Which of 10 crystals that contain gallium has a minimum direct gap of 1.440 eV, within 0.060 eV? To answer this, candidates are calculated one after another with LDA in SIESTA. All structures used here had first been relaxed with r2SCAN.

The following table gives the known mean atomic mass of each candidate.

```
candidate,structure,mean atomic mass (u)
ScAlGa2N4,Pm,33.4
Ga7BP8,Pm,46.7
AlGaInN3,Imm2,42.3
Al4Ga2Sb5As,Cm,77.6
Al4GaP5,Imm2,33.3
Ga7BAs8,Pm,68.6
ScGa5N6,P-4m2,39.8
Al2Ga3P5,R3m,41.8
GaTlSe2,I4/mcm,108.0
Ga5P4N,Imm2,48.7
```

Earlier results for crystals that contain gallium show that those with a higher mean atomic mass mostly have a smaller minimum direct gap. This was used to guide the choice of the next candidate.

We start with AlGaInN3, which gives a minimum direct gap of 1.094 eV. Since the value is too low, the next candidate is Al4GaP5, with a lower mean atomic mass of 33.3 u. Its result is 1.482 eV. The search stopped here, since this crystal gives the required value within the tolerance.